At which isotropic strain does the band gap of CsPbBr3 (cubic perovskite) come to 1.89 eV? The tolerance is 0.01 eV. Runs are done with PBE in the unnamed code. The choice is limited to 0, +0.6, +1.2, +1.8, +2.4 and +3 %. Runs at other settings are not possible.

Run 1, at +0.6 %: 1.84 eV. This is too low. One run does not show which way to go, so a second run is made at +1.8 %. It gives 1.94 eV. A straight line through the last two runs reaches the target at about +1.20 %. The nearest available setting is +1.2 %. It gives 1.89 eV. This is within the tolerance. The search ends here.

Each run from the steps above is listed here. The order is the order of the runs.

```json
[
  {"strain (%)": 0.6, "band gap (eV)": 1.84},
  {"strain (%)": 1.8, "band gap (eV)": 1.94},
  {"strain (%)": 1.2, "band gap (eV)": 1.89}
]
```